For Si2Ge3Sn2C (R3m), we look for the biaxial strain in the (0001) plane at which the mean nearest-neighbour distance comes to 2.274 Å, within 0.002 Å. Each run is a calculation with PBEsol in VASP 6.6.1. Calculations are available only at the following settings: -3, -2, -1 and 0 %.

At 0 %, the first calculation gives 2.299 Å. The value so far is too high. Since stretching a crystal usually moves its atoms apart, the next setting should lie on the side this indicates, so we try -1 %. It gives 2.290 Å.

From a straight line through the two most recent results, the target lies at about -2.8 %. So the next run is at -3 %, the nearest available setting. It gives 2.271 Å. The target lies between the results at -3 % and -1 %, so the next run is at -2 %, between the two. It gives 2.280 Å. No available setting meets the target. The neighbouring settings -3 % and -2 % give results on either side of 2.274 Å, yet both fall outside the tolerance. The nearest is -3 %, with 2.271 Å, and linear interpolation between the two places the target at about -2.7 %.